We had 12 crystals that contain magnesium and wanted one with an elastic constant C33 of 35 GPa, give or take 7 GPa. Each candidate took its own MACE-MPA-0 calculation in MACE, one after the other.

Here is the mean nearest-neighbour distance for each candidate, as known from earlier calculations.

```
candidate,mean nearest-neighbour distance (Å)
MgPbSeS (P3m1),2.61
Mg2PBr (R-3m),2.70
MgGeSn2O6 (R3),2.11
LiMgPt4 (P-6),2.75
Mg3H2Cl4 (I4/mmm),2.14
MgZrAl2O6 (P4/mmm),1.97
LiMgGa2Ge2 (P3m1),2.69
Mg4CdO5 (I4/m),2.09
MgCuO2 (R3m),1.97
Mg2ZnAu3 (R-3m),2.76
Na4MgAu (I422),3.10
Mg5ZnS6 (P4/mmm),2.59
```

For crystals that contain magnesium, earlier results suggested that when the mean nearest-neighbour distance was larger, the elastic constant C33 was mostly lower. That steered the choice. Our first calculation was for Mg5ZnS6 and gave an elastic constant C33 of 120 GPa. Since the result was above the target, we moved to a larger mean nearest-neighbour distance and took Mg2ZnAu3 (2.76 Å), which gave 139 GPa. Against the rule, Mg2ZnAu3 ended up further from the target, a reminder that mean nearest-neighbour distance was not everything. We carried on. With the result above the target, we chose Na4MgAu, which had a larger mean nearest-neighbour distance at 3.10 Å, and got 39 GPa. That matched 35 GPa, which made this the crystal we had been after.